## Target lattice thermal conductivity at 300 K within crystals that contain cadmium

Looking for a lattice thermal conductivity at 300 K of 1.80 W/(m K) within 0.30 W/(m K) among 11 crystals that contain cadmium, calculating one candidate at a time with PBEsol in VASP 6.6.1.

Each candidate's transverse speed of sound is known from previous calculations and listed below.

| candidate | structure | transverse speed of sound (km/s) |
|---|---|---|
| ZnCd2S3 | Imm2 | 2.158 |
| MgCdC2O6 | R-3 | 3.453 |
| ZnCd2S3 | P3m1 | 2.103 |
| Cd3Te2Se | Imm2 | 1.588 |
| Cd2HgS3 | Imm2 | 1.714 |
| MgCdHgTe3 | P3m1 | 1.498 |
| SrCd2As2 | P-3m1 | 2.217 |
| MgCdHgSe3 | P3m1 | 1.605 |
| In2CdSe4 | I-4 | 1.672 |
| ZnCdSeS | P3m1 | 2.029 |
| Cd2TeS | P-4m2 | 1.650 |

For crystals that contain cadmium, past results show transverse speed of sound and lattice thermal conductivity at 300 K mostly rising together: a higher transverse speed of sound, a higher lattice thermal conductivity at 300 K. That steers the search.

1. Run 1 is Cd3Te2Se, and the lattice thermal conductivity at 300 K comes out as 4.81 W/(m K).
2. Too high, so we chose MgCdHgTe3, with a lower transverse speed of sound of 1.498 km/s. It gives 1.94 W/(m K).

That matches 1.80 W/(m K) within the tolerance, so this is our crystal.